The target was a formation energy of -0.779 eV/atom, within 0.030 eV/atom, among 11 crystals that contain palladium. Calculations used PBEsol in GPAW 26.7.0, one candidate at a time. Values of volume per atom for all candidates were available from earlier calculations and are tabulated below.

```
candidate    structure  volume per atom (Å³)
TiNi2PdSi8        Cmmm                14.575
Ni2AuPd          I-4m2                13.308
Co2Pd2Si5Ge       P4mm                13.015
CsRbPdBr5F        Imm2                30.597
NiPd2IrGe2       P-4m2                14.298
Ti2TaPd3Ge3       Amm2                15.357
CoPd            P4/mmm                12.750
Al3Pd2           P-3m1                15.836
Co2NiPdSi4          P1                11.573
TiAlAgPd         F-43m                15.322
CoPdSiGe          P2_1                12.992
```

Earlier results for crystals that contain palladium showed that those with a larger volume per atom mostly had a lower formation energy. This trend guided the choice of candidates.

1. The first calculation, for TiAlAgPd, returned -0.338 eV/atom.
2. Since the value exceeded the target, Al3Pd2 was chosen for its larger volume per atom of 15.836 Å³. Its result was -0.784 eV/atom.

It matched -0.779 eV/atom within the tolerance, which identified it as the crystal looked for. The search took two runs.